For Al2SbAs (R3m), the aim was to find the biaxial strain in the (0001) plane at which the volume per atom came to 26.429 Å³, to within 0.030 Å³. This was done by calculations with PBEsol, using VASP. No settings other than -0.5, 0, +0.5 and +1 % could be used for the runs.

A first run was made at 0 %. It gave 26.043 Å³.

The value obtained so far was too low. Since stretching a crystal usually gives it more volume, the next run used +1 %, which gave 26.424 Å³.

This lay within the tolerance of the target, and the search ended there after two runs.